The aim is to find the biaxial strain in the (0001) plane at which the minimum direct gap of GaBP2 (P3m1) reaches 1.069 eV, to within 0.007 eV. This is answered with PBE+D3 calculations in Quantum ESPRESSO 7.5. Note on method: the structures were relaxed with PBEsol ahead of, and independently of, the calculations reported here. The set of permitted settings is limited to -0.5, 0, +0.5 and +1 %, and any run must use one of these.

A first calculation at 0 % returns 1.026 eV. This is below the target, and a single run does not show which way to move, so a second run is made at +1 %. It gives 0.931 eV. On a linear estimate from the two most recent runs, the target lies near −0.45 %. A run at −0.5 %, the nearest available setting, gives 1.073 eV. That lies within tolerance of the target of 1.069 eV, and the search stops after three runs.

A summary of the runs, in the order in which they were undertaken, is given in the following table.

```
strain (%)  minimum direct gap (eV)
0                             1.026
1                             0.931
−0.5                          1.073
```